Goal of this workflow: among 11 crystals that contain silicon, find one whose volume per atom is within 0.4 Å³ of 19.0 Å³. The candidates are calculated one at a time in VASP 6.6.1 at the PBE level. Each candidate's mean atomic mass is available from the outset and is listed below.

| candidate | structure | mean atomic mass (u) |
|---|---|---|
| ZrHfMn2Si2 | P-62m | 72.63 |
| SiPb | CsCl type | 117.64 |
| CrSi2 | P6_422 | 36.06 |
| CrFeSi | P2_1/m | 45.31 |
| CaNi4Si | P6/mmm | 50.49 |
| SiC | rock salt | 20.05 |
| V2SiGe3 | Amm2 | 57.98 |
| SiBC | P-6m2 | 16.97 |
| Ta2WMoSi8 | C222 | 72.20 |
| Er3CoSi3 | C2/m | 92.14 |
| Si3GeSnC | Cm | 47.93 |

For crystals that contain silicon, earlier calculations suggest that mean atomic mass and volume per atom tend to rise together. The choice of the next candidate follows this trend.

1. Our first calculation is for CrSi2, with a result of 11.9 Å³.
2. Below target. Going to a higher mean atomic mass, we calculate Er3CoSi3 (92.14 u) and get 19.1 Å³.

That matches 19.0 Å³ within the tolerance, so this crystal is the one, found after two runs.